### Candidates among crystals of space group Cmmm that contain fluorine for a wanted lattice parameter a

The target was a lattice parameter a of 6.637 Å, within 0.050 Å. The candidates were 13 crystals of space group Cmmm that contain fluorine. I calculated one at a time, with PBE in Quantum ESPRESSO 7.5.

Here are the candidates with their known mean atomic masses:

| candidate | mean atomic mass (u) |
|---|---|
| Mg3PbF8 | 36 |
| Sr3PbF8 | 52 |
| MgPdF4 | 34 |
| MgNiF4 | 26 |
| MgHgF4 | 50 |
| LiNiF4 | 24 |
| MgZnF4 | 28 |
| Ca3PbF8 | 40 |
| FeSnF4 | 42 |
| FeNiF4 | 32 |
| CrCuF4 | 32 |
| MnFeF4 | 31 |
| VBiN2F2 | 54 |

The choice follows a trend seen for crystals of space group Cmmm that contain fluorine: where the mean atomic mass is higher, the lattice parameter a is mostly larger too.

The first candidate was LiNiF4. Its lattice parameter a came out at 6.217 Å.

That is too low, so I picked a crystal with a higher mean atomic mass: MnFeF4, at 31 u. It gave 6.811 Å.

A linear estimate from the last two results points to a mean atomic mass near 29 u. The closest remaining candidate is MgZnF4 (28 u). The result was 6.702 Å.

The last two results, on a straight line, call for a mean atomic mass near 26 u. Among the remaining crystals, MgNiF4 is closest with 26 u. Its result was 6.631 Å.

That matches 6.637 Å within the tolerance. This is the one. It took four runs.